Screening of crystals that contain cadmium by band gap

Calculations with LAK in VASP 6.6.1 were performed for one candidate at a time, in order to identify among 14 crystals that contain cadmium one whose band gap is 0.45 eV, within 0.10 eV. Before the present calculations, all structures had been relaxed using LDA. Known values of mean atomic mass for the candidates are given in the table.

| candidate | mean atomic mass (u) |
|---|---|
| CdPbPF (P-6m2) | 92 |
| V2ZnCdO7 (C2) | 36 |
| In2CdS4 (spinel) | 67 |
| CdPbTeSe (R3m) | 132 |
| MgZn2CdO4 (P4mm) | 41 |
| CdGeBi2 (P-4m2) | 151 |
| Zn5CdTe3S3 (P3m1) | 77 |
| CdHgPF (P-6m2) | 91 |
| Zn3Cd2Se2S3 (R3m) | 68 |
| CaCdSi2O6 (C2/c) | 30 |
| CdHg5Te3S3 (P3m1) | 133 |
| Lu2CdS4 (spinel) | 84 |
| CdPbBi2 (P-4m2) | 184 |
| CdSe (wurtzite) | 96 |

Earlier results for crystals that contain cadmium show that those with a higher mean atomic mass mostly have a smaller band gap. This relation was used to guide the choice of candidates.

A value of 2.14 eV was obtained for the first candidate, Zn3Cd2Se2S3.

The target having been exceeded, CdPbTeSe was chosen for its higher mean atomic mass of 132 u. Its calculation gave 0.42 eV.

This crystal was therefore identified as the one sought, after two runs.